Which of 15 crystals that contain boron has a density of 5.781 g/cm³, within 0.200 g/cm³? To answer this, we run PBE calculations in ABINIT 10.8.3, one candidate at a time. Before the search, we collect the known mean atomic mass of every candidate in a table.

```
candidate   structure  mean atomic mass (u)
ScB2           P6/mmm                 22.19
ZrAlAg2BO6        R3m                 40.07
KBe2BO3F2         R32                 17.10
B6Sb             R-3m                 26.66
BSb            I4/mmm                 66.28
B6P              R-3m                 13.69
VB2            P6/mmm                 24.19
BN           wurtzite                 12.41
Zr2VB6           R-3m                 33.14
ScTi2B6          R-3m                 22.84
B6As             R-3m                 19.97
MoB2           P6/mmm                 39.19
AlB2P3           P3m1                 23.59
HfB2           P6/mmm                 66.70
Al3BN4          P-43m                 18.47
```

To choose the next candidate, I rely on earlier results for crystals that contain boron: those with a higher mean atomic mass mostly have a higher density. We begin the search with MoB2. Its density comes out as 7.382 g/cm³. This is above the target, so we pick a crystal with a lower mean atomic mass next: VB2, with a mean atomic mass of 24.19 u. It gives 5.125 g/cm³. We fit a straight line to the last two results and obtain a mean atomic mass of about 28.55 u for the target. The closest remaining candidate, B6Sb with 26.66 u, gives 4.260 g/cm³. The rule of thumb fails for B6Sb, whose result lies further from the target. Clearly the mean atomic mass does not tell the whole story, and the search goes on. Since the last value is too low, the next candidate is Zr2VB6, with a higher mean atomic mass of 33.14 u. We obtain 5.751 g/cm³. This matches 5.781 g/cm³ within the tolerance, so the search ends here after four runs.